At which share of Ge replaced by Si does the lattice parameter a of ZrMnIrGe (F-43m) reach 6.168 Å, within 0.004 Å? Calculations with r2SCAN in the unnamed code answer this. We can run at 0, 33.3, 66.7 and 100 %. No other settings are possible.

First run: at 66.7 %, the value is 6.143 Å. Too low so far. To find the direction, we try 33.3 %. The result is 6.169 Å. This is close enough to the target of 6.168 Å. The search is complete. Exactly 6.168 Å would fall at about 34.6 %, interpolated between the runs.